Search over strain along [0001] under uniaxial stress for a set mean nearest-neighbour distance in MgSnAs2 (R3m)

Target: a mean nearest-neighbour distance of 2.5709 Å for MgSnAs2 (R3m), within 0.0010 Å. The setting varied is strain along [0001] under uniaxial stress, and each run uses PBEsol in the unnamed code. Runs can be performed only at -4.5, -3, -1.5 and 0 %.

The search starts at 0 %, which gives 2.5803 Å. With the result too high and given that stretching a crystal usually moves its atoms apart, the search moves to -3 %: 2.5638 Å. The straight line through the two most recent runs meets the target at about -1.7 %. At -1.5 %, the nearest setting, the result is 2.5713 Å. That is close enough to 2.5709 Å, and the search finishes here.